# CoNi2Si6 (P-3m1): finding the strain along [0001] under uniaxial stress that gives the wanted volume per atom

The question here is which strain along [0001] under uniaxial stress gives CoNi2Si6 (P-3m1) a volume per atom of 12.82 Å³, within 0.02 Å³. I calculated it with PBEsol in VASP. Runs are possible at -2.4, -1.2, 0, +1.2 and +2.4 % and at no other settings.

First run: −2.4 %, result 12.55 Å³. The result so far is too low. Since stretching a crystal usually gives it more volume, I moved to −1.2 %, which gives 12.64 Å³.

The linear estimate from the last two points is about +1.2 %. I ran the closest available setting, +1.2 %, and got 12.81 Å³. The target of 12.82 Å³ is met within the tolerance, and the search stops.

Here are all the runs described above, in the order I made them.

```
strain (%)  volume per atom (Å³)
−2.4                       12.55
−1.2                       12.64
1.2                        12.81
```